### Finding the thickness of a hydrogen-capped film with (111) faces at which Si (diamond) reaches a given ionisation energy

The task is to determine the thickness of a hydrogen-capped film with (111) faces that brings the ionisation energy of Si (diamond) to 4.74 eV, allowing a deviation of 0.01 eV. Each run is a PBEsol calculation in Quantum ESPRESSO. Consider only 9.4, 12.6, 15.7 and 18.8 Å, since runs at any other setting are not possible here.

The first run, at 18.8 Å, gives 4.69 eV. The first value is too low, and it was obtained at an end of the range. Only one direction is left. Setting 15.7 Å gives 4.71 eV. We proceed further, to 12.6 Å, because the previous step fell short. It gives 4.74 eV. The tolerance is satisfied, and the search is complete.